Exercise: at which biaxial strain in the (0001) plane does the density of MoSeS (P3m1) reach 6.287 g/cm³, within 0.010 g/cm³? We answer this with calculations using PBE+D3(BJ) in VASP. Calculations are available only at -0.75, 0, +0.75 and +1.5 %.

First, a run at 0 %. This gives 6.209 g/cm³. We have a value that is too low. It is known that stretching a crystal usually lowers its density. This points to -0.75 % as the next setting. That run gives 6.285 g/cm³. This is within the tolerance, so the search ends.